At which pressure does the minimum direct gap of Bi2S2O (P4/nmm) reach 1.19 eV, within 0.01 eV? We answer this with calculations using MVS in VASP 6.6.1. Before these calculations, the crystal structures had been relaxed with a different method, HSE06+D3. Runs are available at 0, 2, 4 and 8 GPa and at no other settings.

The first run, at 0 GPa, gives 1.26 eV. The value from the first run, made at the end of the range, is too high. The remaining settings all lie on one side, so 4 GPa comes next. It yields 1.14 eV. The straight line through our last two points crosses the target near 2.3 GPa. Running at 2 GPa, the closest setting, gives 1.20 eV. This result is close enough to the target, so the search stops after three runs.